For Cu4Ag3 (I4/mmm), the density depends on share of Cu replaced by Pt. The aim is a value of 16.28 g/cm³, within 0.10 g/cm³. The calculations are done with EAM in LAMMPS. The settings at which a calculation may be performed are restricted to 0, 25, 87.5 and 100 %.

The first result is 11.73 g/cm³. It comes from the run at 25 %. The result falls short of the target. A second run is needed to find the direction. At 100 % the value is 16.65 g/cm³.

The target lies between the results at 25 % and 100 %. So the next run is at 87.5 %, between them. It gives 15.98 g/cm³. No setting meets the target of 16.28 g/cm³. The target lies between the results for 87.5 % and 100 %. These two settings are neighbours. Neither result is within the tolerance. The closest is 87.5 %, at 15.98 g/cm³. A straight line between the two results reaches 16.28 g/cm³ at about 93 %.

The next table gathers the runs. Each row is one run, in the order it was made.

```
share replaced (%)	density (g/cm³)
25	11.73
100	16.65
87.5	15.98
```